# Picking from crystals that contain silver the crystal closest to a target formation energy

Question: which of 16 crystals that contain silver has a formation energy of -2.20 eV/atom, within 0.02 eV/atom? We calculate the formation energy with LDA in VASP, one candidate at a time. For each candidate we already have the mean atomic mass:

```
candidate,mean atomic mass (u)
YAg2 (I4/mmm),101.55
Mn6GaAgN2 (Fm-3m),53.52
La2GaCdAg4 (R-3m),111.43
GaInAg2Te4 (Ama2),113.84
GaInAg2Te4 (Fmm2),113.84
NiAg5Sn2 (Pmm2),104.43
AgSbI4 (P3m1),122.87
GaAgTeO (R3m),80.30
TaNbAgMo3 (Cmm2),111.60
Ag3Sb (Cu3Au type),111.34
Zr3Ag3Sn2 (P4mm),104.34
Al4Ni2AgRu (P4/mmm),54.28
La2Ag2Ge3O10 (I4/mmm),51.26
Cu3Ag3Sn2 (Pm),93.96
Ag3Pd (Cmmm),107.51
Ta3AgPtW3 (Pmmm),174.66
```

The choice is guided by earlier results for crystals that contain silver, in which a higher mean atomic mass mostly meant a higher formation energy.

Ag3Sb first. Its formation energy is 0.03 eV/atom.

Since that is too high, we pick a crystal with a lower mean atomic mass, namely La2Ag2Ge3O10 at 51.26 u. It gives -2.21 eV/atom.

That matches the target of -2.20 eV/atom, so this crystal is the one, found after two runs.